Selecting from crystals that contain carbon by minimum direct gap

The search covers 12 crystals that contain carbon and seeks a minimum direct gap of 4.68 eV, within 0.20 eV, using r2SCAN+rVV10 in the unnamed code for one candidate after another. For each candidate, the mean nearest-neighbour distance is already known from earlier calculations:

```json
[
  {"candidate": "Te2C (Pbcn)", "mean nearest-neighbour distance (Å)": 1.905},
  {"candidate": "CS2 (R-3c)", "mean nearest-neighbour distance (Å)": 1.552},
  {"candidate": "PH5C4SO4 (P-1)", "mean nearest-neighbour distance (Å)": 1.255},
  {"candidate": "Te2C (R-3c)", "mean nearest-neighbour distance (Å)": 1.905},
  {"candidate": "SiGe2C3 (P3m1)", "mean nearest-neighbour distance (Å)": 1.923},
  {"candidate": "Te2C (Pa-3)", "mean nearest-neighbour distance (Å)": 1.905},
  {"candidate": "Se2C (R-3c)", "mean nearest-neighbour distance (Å)": 1.692},
  {"candidate": "Te2C (Cmce)", "mean nearest-neighbour distance (Å)": 1.909},
  {"candidate": "H5C4SNO4 (P-1)", "mean nearest-neighbour distance (Å)": 1.206},
  {"candidate": "SiH9C3Cl (P2_1/m)", "mean nearest-neighbour distance (Å)": 1.219},
  {"candidate": "HC (Pbca)", "mean nearest-neighbour distance (Å)": 1.084},
  {"candidate": "ScGa3C3 (P6_3/mmc)", "mean nearest-neighbour distance (Å)": 2.084}
]
```

For crystals that contain carbon, earlier results link a larger mean nearest-neighbour distance to a smaller minimum direct gap in most cases. The choice of the next candidate follows this trend. The first result, for H5C4SNO4, is 3.98 eV. The value is too low, so HC, with a smaller mean nearest-neighbour distance of 1.084 Å, comes next and gives 4.75 eV. The crystal therefore fits the target, which ends the search.